Among 12 crystals that contain zirconium, a crystal with a band gap of 4.170 eV, within 0.200 eV, was sought. The band gap was calculated for one candidate at a time with PBE in GPAW with local orbitals. All crystal structures were relaxed beforehand with PBEsol. Known values of the mean atomic mass for the candidates are as follows.

\begin{tabular}{lrr}
\hline
candidate & structure & mean atomic mass (u) \\
\hline
BaZrHfPbO6 & I-4 & 71 \\
ZrHfSn2O8 & C222 & 53 \\
ZrHfGe2O8 & I-4 & 45 \\
ZrCoSb & half-Heusler & 91 \\
Zr2CuSe4 & spinel & 80 \\
MgZr2O5 & Cmcm & 36 \\
ZrCoP & half-Heusler & 60 \\
ZrSiTe & P4/nmm & 82 \\
ZrTiO4 & P2\_1/c & 34 \\
ZrC & P6\_3mc & 52 \\
ZrHfSe4 & I-4m2 & 98 \\
SrZrHfPbO6 & I-4 & 66 \\
\hline
\end{tabular}

For crystals that contain zirconium, earlier results indicate that the band gap tends to be smaller when the mean atomic mass is higher. This was used to select the next candidate.

1. The first candidate is ZrHfSn2O8, with a band gap of 3.180 eV.
2. The value lies below the target. MgZr2O5, whose mean atomic mass is lower at 36 u, was calculated next and gives 4.201 eV.

This crystal meets the criterion, and the search stops here.